# Dependence of the density of CrCuS2 (R3m) on biaxial strain in the (0001) plane

The question addressed is at which biaxial strain in the (0001) plane the density of CrCuS2 (R3m) comes to 4.47 g/cm³, within 0.01 g/cm³. It is answered with PET-OMat-S calculations in UPET. The available settings are limited to 0, +1, +2 and +3 %.

A value of 4.54 g/cm³ results from the initial run at 0 %. Because stretching a crystal usually lowers its density, and the value so far is too high, the search was moved to +1 %. A value of 4.47 g/cm³ was found. This lies within the tolerance of the target, and the search is stopped here.